Search over the biaxial strain in the (0001) plane for a target minimum direct gap in GaS (P6_3/mmc)

The target is a minimum direct gap of 2.765 eV ± 0.030 eV for GaS (P6_3/mmc). The biaxial strain in the (0001) plane is varied and each setting is evaluated with HSE06@PBE in GPAW 26.7.0. All structures had been relaxed with PBE+D3(BJ) prior to these calculations. Calculations are available only at the following settings: -2.25, -1.5, -0.75 and 0 %.

At 0 %, the initial calculation yields 2.555 eV.
With the first result, obtained at the end of the range, lying below the target, the remaining candidates all lie on one side. −0.75 % follows and yields 2.751 eV.
As this is within tolerance of the target value, no further runs are needed.